Here's the question. At what thickness of a film with (100) faces does the work function of RuTe2 (Pnnm) reach 4.59 eV, within 0.01 eV? We answer it with PBE calculations in Quantum ESPRESSO 7.5. We can't pick any setting we like. We can run at 5.3, 8, 10.7 and 13.4 Å, and only there.

Let's begin at 5.3 Å. We get 4.61 eV.

The first run used the extreme setting. Its value came out too high. That leaves one direction. We try 10.7 Å and get 4.51 eV.

So the target lies between the results at 5.3 Å and 10.7 Å. We pick 8 Å, which sits between them. It gives 4.59 eV.

Close enough to 4.59 eV. We can stop.